Searching among crystals that contain gallium for a given band gap

Calculations with LDA, carried out in GPAW for one candidate after another, are used to find which of 11 crystals that contain gallium has a band gap of 0.75 eV within 0.10 eV. The crystal structures had been relaxed beforehand with PBEsol.

The following table gives the mean atomic mass, known already, for all candidates.

| candidate | structure | mean atomic mass (u) |
|---|---|---|
| Al4GaInN6 | Cm | 31 |
| GaAlN2 | Pmc2_1 | 31 |
| Ga3Au | I4/mmm | 102 |
| Ga4AsN3 | Amm2 | 49 |
| Ga4AsP3 | Amm2 | 56 |
| Ga2HgSe2 | C2/m | 100 |
| AlGa2AsP2 | I-4m2 | 51 |
| Y6AlGaCd2S14 | P3 | 54 |
| RbGaO2 | Fd-3m | 47 |
| AlGaO3 | R3c | 29 |
| Ga2InSb3 | Imm2 | 103 |

Earlier results for crystals that contain gallium show that those with a higher mean atomic mass mostly have a smaller band gap. This trend guides the choice of candidates.

1. Calculated first, Ga2InSb3 has a band gap of 0.00 eV.
2. The result lies below the target. The next candidate therefore has a lower mean atomic mass, namely Ga2HgSe2 at 100 u, and gives 0.91 eV.
3. Since the value exceeds the target, the search moves to Ga3Au, whose mean atomic mass of 102 u is higher. Its result is 0.00 eV.

In this case the search yields no crystal that meets the requirement. According to the calculations and the rule that directed the choice of candidates, the mean atomic mass sought lies between 100 u and 102 u. None of the untried crystals has a value there. The closest of the results, 0.91 eV, was obtained for Ga2HgSe2 in the course of three runs.